The target is a mean nearest-neighbour distance of 1.9245 Å for PdF2 (rutile), with a tolerance of 0.0040 Å. The setting varied is thickness of a film with (001) faces, and each point is calculated with r2SCAN in VASP 6.6.1. Only 3.5, 5.2, 6.9 and 8.7 Å can be used as settings for the runs.

The first run, at 5.2 Å, gives 1.9669 Å.

With the value too high and only one point so far, the next calculation is placed at 3.5 Å, which yields 1.9263 Å.

The value of 1.9263 Å at 3.5 Å is within tolerance, so the search stops after two runs.